The question here is which share of Sb replaced by Mg brings the distance to the site's neighbours of Sb2Te3 (R-3m) to 2.9589 Å within 0.0030 Å, and we address it with PBE+D3(BJ) in VASP. Only the settings 0, 7.14, 12.5 and 25 % were available for the calculations, and any answer must be drawn from them.

The search opens with a run at 0 %, which gives 3.0784 Å. With the first run at a limit of the range and its value too high, the search could move in one direction only. It turned next to 7.14 %, and the result was 2.9684 Å. The last step went the right way but not far enough, so the next run is at 12.5 %, further on. It gives 2.9604 Å. This lies within the tolerance, so the search ends here.